**Selecting one of the crystals of space group P4/mmm by its volume per atom**

Out of 11 crystals of space group P4/mmm we seek one whose volume per atom is 14.8 Å³ to within 1.0 Å³, computing the volume per atom for one candidate at a time with PBE in VASP. The following table lists the candidates with their mean atomic mass, which is known beforehand.

```
candidate  mean atomic mass (u)
CsHoCu                   120.46
W2C5F                     55.84
WS3                       70.00
NbIr                     142.56
Sn2Bi2S                  137.49
Sc2GaP3                   42.09
TiMoSi6                   39.04
Sn2TeO3                   68.84
Sb5O                     104.13
ZnSe                      72.18
CrSn                      85.35
```

Earlier results for crystals of space group P4/mmm show that those with a higher mean atomic mass mostly have a larger volume per atom. This guides the choice of the next candidate. CrSn is calculated first, and its volume per atom is 18.1 Å³. Because the last result exceeds the target, ZnSe is taken next for its lower mean atomic mass of 72.18 u. Its result is 32.1 Å³. The result for ZnSe moved away from the target, against the rule of thumb, so the mean atomic mass is not all that counts. The search continues. Because the last result exceeds the target, TiMoSi6 is taken next for its lower mean atomic mass of 39.04 u. Its result is 14.2 Å³. The deviation is within the tolerance. The crystal sought has therefore been found after three runs.